### Which share of Ti replaced by Hf gives ZrTi3O8 (C2/m) the band gap we want

The question here is at which share of Ti replaced by Hf the band gap of ZrTi3O8 (C2/m) reaches 3.36 eV, within 0.10 eV. We answer it with HSE06 calculations in VASP 6.6.1. All geometries were relaxed with PBE beforehand. Only a fixed set of settings is available for runs, namely 0, 33.3, 66.7 and 100 %.

Our first run is at 33.3 %, with a result of 3.59 eV. That is too high, and from one run we cannot tell which way to go, so the second run is at 0 %. It gives 3.35 eV. This falls inside the tolerance, so the search is finished. Interpolating between the runs, we would expect exactly 3.36 eV at about 1.4 %.